To find which of 10 crystals with the rock-salt structure reaches an elastic constant C12 of 111.18 GPa to within 4.00 GPa, candidates were calculated in turn using SevenNet-l3i5 as implemented in SevenNet 0.13.0.

For each candidate, the volume per atom had already been calculated. These values are as follows.

| candidate | volume per atom (Å³) |
|---|---|
| VC | 9.01 |
| YSb | 29.99 |
| ErS | 20.41 |
| ThSe | 26.28 |
| TiC | 10.18 |
| AlN | 8.39 |
| ZrN | 12.28 |
| ZrC | 13.18 |
| YSe | 24.19 |
| HfC | 12.57 |

Earlier results for crystals with the rock-salt structure show that those with a larger volume per atom mostly have a lower elastic constant C12, and this trend guided the choice.

Starting with ZrN, the calculation gives an elastic constant C12 of 127.04 GPa.

This is too high, so a crystal with a larger volume per atom is taken next: ZrC, with a volume per atom of 13.18 Å³. It gives 106.77 GPa.

As the value is below the target, HfC is chosen next for its smaller volume per atom of 12.57 Å³, and it gives 111.55 GPa.

Its result meets the target of 111.18 GPa within the tolerance, which identifies it as the crystal sought.